Among 13 crystals that contain sulfur, we look for one whose minimum direct gap equals 0.5 eV to within 0.1 eV. The minimum direct gap is calculated with PBEsol in FLEUR, one candidate after another. The starting point for these calculations was a set of structures already relaxed with r2SCAN.

For each candidate the mean atomic mass is already known, as the following table shows.

```
candidate          mean atomic mass (u)
CdPbTeS (R3m)                       120
BaCu2S2 (I4/mmm)                     66
Cd4TeSeS2 (Cm)                       90
KYS2 (R-3m)                          48
K2Y2S3O (Pm)                         46
Ge2TeS (Cm)                          76
Pb2TeS (Cm)                         144
Mg3ZnS4 (P4/mmm)                     33
MgCdSeS (Pmm2)                       62
SrS (rock salt)                      60
Ge6Te3Se2S (C2/m)                    84
Zn2CdSe2S (P3m1)                     72
AgBiS2 (R-3m)                        95
```

Earlier results for crystals that contain sulfur show that those with a higher mean atomic mass mostly have a smaller minimum direct gap, and this guides our choice among the candidates.

We start with Zn2CdSe2S, whose minimum direct gap comes out as 1.0 eV. As the last result is too high, we pick Cd4TeSeS2, whose mean atomic mass of 90 u is higher, and find 0.3 eV. If we draw a straight line through the last two results, the target falls at a mean atomic mass of roughly 85 u. The closest remaining candidate is Ge6Te3Se2S, at 84 u, which yields 0.2 eV. The rule of thumb fails for Ge6Te3Se2S, whose result lies further from the target, and this reminds us that the mean atomic mass is not the only influence. We carry on with the search. As the last result is too low, we pick Ge2TeS, whose mean atomic mass of 76 u is lower, and find 0.6 eV. This crystal thus meets the target of 0.5 eV within the tolerance, and the search is complete after four runs.